Using PBEsol in VASP, we search for the biaxial strain in the (10-10) plane that brings the strain normal to the plane of Re (hcp) to 1.2 %, accepting any result within 0.3 %. The available settings are -3, -1.5, +1.5 and +3 %, and any answer must come from this list.

The search begins at +1.5 %, with a result of -1.1 %.

Our current value was too low. Physics helps here: a crystal that is stretched in a plane usually gets thinner across it. That fixes the side of the next setting, -3 %, and the run there gave 2.8 %.

From a linear estimate through the last two points, the target lies near -1.2 %. We ran the closest available setting, -1.5 %, and obtained 1.3 %.

This result is inside the tolerance, so the search is complete.

For reference, all of these runs are collected in the following table in the order they were carried out.

| strain (%) | normal strain (%) |
|---|---|
| 1.5 | -1.1 |
| -3 | 2.8 |
| -1.5 | 1.3 |